The lattice parameter a of BN (single layer) is to be brought to 2.61 Å, within 0.03 Å, by adjusting the share of B replaced by Al. All runs use PET-OMat-S in UPET. Calculations are available only at the following settings: 0, 25, 50 and 75 %.

At 25 %, the initial calculation yields 2.68 Å. The first value lies above the target. To determine which way to proceed, a second calculation is made at 0 %, giving 2.51 Å. The results for the adjacent settings 0 % and 25 % enclose the target of 2.61 Å, yet both lie outside the tolerance. The search thus ends without a match. The better of the two is 25 %, at 2.68 Å. Linear interpolation between the results indicates a crossing at about 15 %.